**A worked search: minimum direct gap across crystals of two elements**

We have 10 crystals of two elements and want one whose minimum direct gap is 1.2 eV, give or take 0.1 eV. The minimum direct gap is calculated with the unnamed plane-wave code at the HISS level, one crystal at a time. Note for beginners: the structures were not relaxed with the same method. That step was done beforehand with r2SCAN+rVV10.

For every candidate we already know the mean atomic mass, as shown in the following table.

```
candidate,structure,mean atomic mass (u)
Se2C,Pa-3,56.7
Te2C,Pa-3,89.1
CS2,Pa-3,25.4
PbO,P4/nmm,111.6
MoO3,P2_1/m,36.0
CS2,rutile,25.4
PbSe,P4/nmm,143.1
NiO2,CdI2 type,30.2
SnO,Pmn2_1,67.4
PbO,P6_3mc,111.6
```

Among crystals of two elements, a higher mean atomic mass has mostly gone with a smaller minimum direct gap in earlier results, and this helps us decide what to try next.

The search starts with PbO (P6_3mc), for which we obtain 3.2 eV.

That is too high, so we pick a crystal with a higher mean atomic mass: PbSe, whose mean atomic mass is 143.1 u. It gives 1.2 eV.

This lies within the tolerance, so we have found our crystal after two runs.